Screening films with (11-20) faces by ionisation energy

Among 12 films with (11-20) faces, the target is an ionisation energy of 4.916 eV to within 0.070 eV. Calculations use LDA in SIESTA and treat one candidate at a time. Before the property calculations, each structure was relaxed with r2SCAN. For each candidate, the band gap is known from earlier calculations:

```
candidate          crystal structure             film  band gap (eV)
Na2PdC2(11-20)                 P-3m1            6.7 Å          0.645
AlGa2SbAs2(11-20)               P3m1           10.3 Å          0.671
Mg3HgSe2S2(11-20)               P3m1           10.4 Å          1.890
AlGaPN(11-20)                   P3m1            5.2 Å          1.074
Ga2In3As5(11-20)                 R3m            6.3 Å          0.455
K2PtC2(11-20)                  P-3m1           10.2 Å          0.694
GeSnSeS(11-20)                   R3m            6.0 Å          0.915
Si(11-20)                        R-3  7.0 Å, H-capped          1.229
GaAlAs2(11-20)                   R3m            8.0 Å          1.109
MgHgTe2(11-20)                   R3m            4.6 Å          2.157
Al2PN(11-20)                    P3m1            5.2 Å          1.328
SnPb4TeS4(11-20)                 R3m            4.2 Å          1.303
```

Earlier results show a trend for films with (11-20) faces. Those whose band gap is larger mostly have a higher ionisation energy, and this guides the selection.

We start with Mg3HgSe2S2(11-20): 5.912 eV. The result exceeds the target. Moving to a smaller band gap, we take Al2PN(11-20) (1.328 eV), which gives 5.409 eV. From a straight line through the last two points, the target lies at a band gap of about 0.777 eV, so K2PtC2(11-20), the nearest remaining candidate at 0.694 eV, is next and gives 2.283 eV. The last two results, on a straight line, place the target near a band gap of 1.228 eV. We take Si(11-20), the closest of the rest at 1.229 eV, and obtain 4.933 eV. The search therefore ends: this is the crystal sought.